## Target maximum atomic spin moment for Al3CoNi2 (P4/mmm): search over the biaxial strain in the (001) plane

Sought is the biaxial strain in the (001) plane at which Al3CoNi2 (P4/mmm) has a maximum atomic spin moment of 0.397 μB (within 0.008 μB). Calculations with PBEsol in FLEUR MaX-R8.1 are used for this. Runs may be carried out at -1, 0, +1 and +2 %, and at no other settings.

At 0 %, a value of 0.297 μB is found in the first run. Too low a value is found, but one run does not show the direction. A second run at +1 % gives 0.374 μB. The direction was right, but the step was too short. A run further on, at +2 %, gives 0.412 μB. Between the neighbouring settings +1 % and +2 % the target of 0.397 μB is crossed, yet neither result falls within the tolerance. The best result, 0.412 μB, was obtained at +2 %. If a straight line is drawn between the two results, 0.397 μB is reached at about +1.6 %.